Target effective hole mass in crystals that contain scandium: candidate search

13 crystals that contain scandium are candidates. Goal: effective hole mass 0.51 mₑ within 0.05 mₑ. The effective hole mass of each is computed in turn with PBE in ABINIT. All crystal structures come from a prior relaxation with PBEsol.

The table below lists the band gap of every candidate, taken from earlier calculations.

```
candidate   structure  band gap (eV)
ScInN2           P2/m           1.25
ScGaO3            R3c           3.95
YScO3            P3m1           3.72
YSc2GaN4         C2/m           0.57
Cs2LiScCl6       R-3m           3.92
Sc2AlGaO6       P-6m2           3.30
Sc2AlInN4       I-4m2           1.46
ScInN2           R-3m           1.92
ScAlN2           R-3m           0.77
ScNbO4          P-4m2           1.91
Sc4InN5          I4/m           0.99
ScTaO4          P-4m2           2.67
YScGaN3          P3m1           0.80
```

Guide for the choice: in earlier results on crystals that contain scandium, those with a larger band gap mostly had a larger effective hole mass. The search begins with ScGaO3, which gives 2.03 mₑ. Above target. YSc2GaN4, whose band gap is smaller at 0.57 eV, gives 0.44 mₑ. The last two results, joined by a straight line, place the target near a band gap of 0.72 eV. ScAlN2, with 0.77 eV, is closest of those left. Result: 0.48 mₑ. This crystal satisfies the search for 0.51 mₑ. Total: three runs.